We look for a transverse speed of sound of 2.09 km/s, within 0.07 km/s, among 11 crystals of space group P-43m that contain oxygen. The candidates are calculated one after the other with PBEsol, run in VASP. Earlier calculations provide a useful starting point. The table lists the mean nearest-neighbour distance of every candidate.

```
candidate  mean nearest-neighbour distance (Å)
Mg3CdO4                                 2.0109
Zn4SO3                                  2.0358
Be4Se3O                                 1.9343
Mg3ZnO4                                 1.9740
Be4SO3                                  1.7498
Zn4Se3O                                 2.1938
MgZn3O4                                 1.9698
Zn4SeO3                                 2.0601
Zn4Te3O                                 2.2771
Be4Te3O                                 2.0269
Zr3GeO8                                 1.9611
```

Among crystals of space group P-43m that contain oxygen, a larger mean nearest-neighbour distance has mostly gone with a lower transverse speed of sound in earlier results. This helps us decide which candidate to try. We start the search with Zn4SO3 and obtain 2.67 km/s. The value is above the target. We therefore choose Zn4SeO3, which has a larger mean nearest-neighbour distance of 2.0601 Å, and obtain 2.42 km/s. That is too high, so next we pick a crystal with a larger mean nearest-neighbour distance: Zn4Se3O, at 2.1938 Å. It gives 2.29 km/s. Too high. To bring the value down, we move to a larger mean nearest-neighbour distance. The next candidate is Zn4Te3O with 2.2771 Å, and it gives 1.74 km/s. No crystal turned up this time. Taken together, the results and the search rule point to a mean nearest-neighbour distance between 2.1938 Å and 2.2771 Å. Yet every candidate still untried lies outside that interval. So the search closes here, and the best result remains that of Zn4Se3O, with 2.29 km/s.